Setting the minimum direct gap of Li2TaNbO6 (R3) by varying the biaxial strain in the (0001) plane

We ask at which biaxial strain in the (0001) plane the minimum direct gap of Li2TaNbO6 (R3) reaches 4.145 eV, within 0.005 eV. We answer this with RPBE calculations in GPAW. All structures had been relaxed with PBE before these calculations. Calculations are available only at 0, +1, +2 and +3 %.

We start at +3 %. This gives 4.037 eV. A value that is too low results from the first, extreme setting. Only the settings on one side stay in play. +2 % follows and gives 4.088 eV. A linear estimate places the target near +0.9 %. The closest available setting is +1 %. The run gives 4.123 eV. Fitting a straight line to the last two points gives roughly +0.4 %. The nearest setting we can use is 0 %. It returns 4.144 eV. The search is complete after four runs, as this result lies within the tolerance.